Searching crystals of space group Cmmm for a wanted transverse speed of sound

We search 10 crystals of space group Cmmm for a transverse speed of sound of 6.1 km/s, allowing 0.1 km/s either way. One candidate at a time, the transverse speed of sound is calculated with MACE-MPA-0 in MACE. For each candidate, the mean nearest-neighbour distance is already known from earlier calculations. The values are collected in the following table.

| candidate | mean nearest-neighbour distance (Å) |
|---|---|
| Fe4Co3Pd | 2.4843 |
| TiSiO4 | 1.8300 |
| FeNiBi2 | 2.7535 |
| MnFe4Co3 | 2.4641 |
| Fe4Co3Ni | 2.4701 |
| Re2MoO9 | 1.8970 |
| Fe4Co3Pt | 2.4954 |
| SrLiNb2O6 | 2.1368 |
| ErWO4 | 2.0358 |
| Co2NiCu | 2.4738 |

Among crystals of space group Cmmm, a larger mean nearest-neighbour distance usually goes with a lower transverse speed of sound, according to earlier results. This helps us decide which candidate to try next.

1. We begin with MnFe4Co3, which gives 3.3 km/s.
2. The result is below the target. We therefore move to a smaller mean nearest-neighbour distance and try TiSiO4 (1.8300 Å), which gives 6.1 km/s.

With that, this crystal meets the target of 6.1 km/s, and no further candidates need checking.